## The strain along [010] under uniaxial stress that gives HfPbO3 (Pbam) a chosen uniaxial stress

The task is to find the strain along [010] under uniaxial stress that brings the uniaxial stress of HfPbO3 (Pbam) to 1.558 GPa, within 0.200 GPa. Each run uses CHGNet 0.3.0 in the chgnet package. Runs are possible at -1, -0.5, +0.5 and +1 % only.

Starting at -0.5 %, the calculation gives -0.800 GPa. The current value is too low. It is known that more stretching needs more tensile stress. This points the search to +1 %, and the run there gives 1.520 GPa. This meets the target of 1.558 GPa within the tolerance, so no further run follows.